Which of 14 films with (001) faces has an ionisation energy of 6.538 eV, within 0.100 eV, is determined with HSE06@PBE in GPAW, the ionisation energy being calculated for one candidate at a time. Prior to these calculations, the structures had been relaxed with PBE.

The band gap of each candidate is known from earlier calculations and is listed below.

| candidate | crystal structure | film | band gap (eV) |
|---|---|---|---|
| YNbO4(001) | P2/c | 5.3 Å | 6.03 |
| MgZnO2(001) | I4_1/amd | 4.3 Å | 2.81 |
| SnO2(001) | rutile | 9.7 Å | 2.02 |
| GeO2(001) | Pa-3 | 4.8 Å | 2.57 |
| ZnAs(001) | Pbca | 3.8 Å | 1.60 |
| KSbSe2(001) | P2/c | 18.8 Å | 1.70 |
| Rb2KI3(001) | – | 11 Å, Rb at the surface | 4.80 |
| ZnSb(001) | Pbca | 12.3 Å | 0.68 |
| KSbS2(001) | C2/c | 11.9 Å | 2.16 |
| LuTaO4(001) | P2/c | 7.9 Å | 4.96 |
| ZrO2(001) | P2_1/c | 8.0 Å | 5.84 |
| KBr(001) | rock salt | 16.8 Å | 5.25 |
| MgC2(001) | I4/mmm | 5.6 Å | 4.56 |
| AgBr(001) | rock salt | 8.8 Å | 2.21 |

It is known from earlier results for films with (001) faces that the ionisation energy is mostly higher when the band gap is larger. The search is directed accordingly.

1. As the first candidate, ZnSb(001) is calculated, and its ionisation energy comes out as 4.843 eV.
2. Too low a value is obtained, so the search moves to a larger band gap. For MgZnO2(001), with 2.81 eV, the result is 5.984 eV.
3. As the value is too low, Rb2KI3(001) is calculated next, its band gap being larger at 4.80 eV. The result is 6.170 eV.
4. The value lies below the target. The next candidate, KBr(001), has a larger band gap (5.25 eV) and yields 6.584 eV.

This crystal matches the target of 6.538 eV, and the search is stopped.